The density of Ti3Co2Si3 (Cmcm) as a function of share of Ti replaced by Mo

At which share of Ti replaced by Mo does the density of Ti3Co2Si3 (Cmcm) come to 5.29 g/cm³, within 0.10 g/cm³? I answered this with r2SCAN calculations in the unnamed code. The available settings are 0, 33.3, 66.7, 83.3 and 100 %. No runs are possible between or beyond these values.

My first run was at 100 %. It gave 7.90 g/cm³. The first run, made at the limit of the available settings, produced a value that was too high. All remaining candidates therefore lay on one side of it, and of these I took 83.3 %, which gave 7.48 g/cm³. Closer, but not yet there. Going further, to 66.7 %, gave 7.07 g/cm³.

Since the last step helped but fell short, I moved on to 33.3 %, which gave 6.22 g/cm³. The last step went the right way but not far enough, so I went on to 0 %. It gave 5.35 g/cm³. Since this lies within the tolerance, no further runs were needed. The search took five runs in total.